**Finding the pressure that gives LiTa2AgO6 (Cmmm) a chosen minimum direct gap**

We want to find the pressure at which LiTa2AgO6 (Cmmm) has a minimum direct gap of 1.60 eV, give or take 0.01 eV. The runs use PBE in VASP. Keep in mind that calculations can be run only at 0, 2, 4 and 6 GPa, so the answer has to be one of these settings.

Our starting point is 0 GPa, which gives 1.65 eV.

Because the first run already sat at the end of the range and came out too high, every remaining setting lies on one side of it. We therefore continued with 2 GPa and obtained 1.59 eV. The result lies within the tolerance, which completes the search after two runs.